**Locating the share of Cu replaced by Au at which ScCuSi (P-62m) attains a required density**

At which share of Cu replaced by Au does the density of ScCuSi (P-62m) come to 4.9 g/cm³ within 0.2 g/cm³? This was determined from a series of PBEsol calculations performed with Quantum ESPRESSO. Runs are available at 0, 33.3, 66.7 and 100 % and at no other settings.

We began at 33.3 %, which yields 6.4 g/cm³.

This is too high, and since a single run does not indicate which direction to take, a second run was performed at 0 %. It gives 5.0 g/cm³.

The search therefore ends at 0 %, with 5.0 g/cm³, after two runs.